## Search among crystals that contain aluminium for a target effective electron mass

Search over 13 crystals that contain aluminium for an effective electron mass of 0.35 mₑ, to within 0.03 mₑ. Calculations: PBEsol in the unnamed plane-wave code, one crystal at a time.

Table of band gaps for the candidates, taken from earlier calculations:

```
candidate,structure,band gap (eV)
AlAgSeS,I2_12_12_1,1.5
Al2InAs2P,I-4m2,1.2
Al2InN3,P6_3mc,1.3
AlGa3InBP6,P1,1.1
AlGa4InAs6,Cm,0.5
LaAlO3,R-3c,3.9
AlGa2In3N6,P31m,0.6
Al3InO6,R-3,3.7
AlGa2BN4,Cm,2.8
AlAuSeS,I2_12_12_1,0.6
ZrAl2O5,Cmcm,4.8
InAlN2,P-3m1,1.1
AlGaIn2O6,P-6m2,1.8
```

Earlier results for crystals that contain aluminium show that those with a larger band gap mostly have a larger effective electron mass. Used this to choose the next candidate.

First candidate: AlAuSeS, effective electron mass 0.12 mₑ.

Going to a larger band gap because the value is too low: AlAgSeS, band gap 1.5 eV, result 0.17 mₑ.

A straight line through the last two results puts the target at a band gap of about 4.7 eV. Nearest of those left is ZrAl2O5, at 4.8 eV, and it gives 1.46 mₑ.

From a linear estimate the target should lie at a band gap of about 2.0 eV. The nearest candidate still untried is AlGaIn2O6, at 1.8 eV, which gives 0.23 mₑ.

Since the last result is too low, tried Al3InO6 (a larger band gap, 3.7 eV) and got 0.36 mₑ.

This is the crystal sought (target 0.35 mₑ). Search stopped after five runs.